We now use UPET and PET-OMAD-S to find out at what strain along the line at right angles to a shortest lattice vector under uniaxial stress the film height of Bi4Te3S3 (single layer) comes to 7.214 Å, allowing a tolerance of 0.008 Å. Runs are possible at 0, +1, +2 and +3 %, and at no other settings in between or beyond these.

A first run at 0 % returns 7.236 Å.

Our first run sat at one end of the range of settings, and the value it gave was too high. The only way forward is towards the other end, so we try +1 % next and obtain 7.198 Å. The settings 0 % and +1 % are neighbours, and the target of 7.214 Å lies between their results, but neither result is within the tolerance. The closest is +1 %, with 7.198 Å. A straight line between the two results would reach the target at about +0.6 %.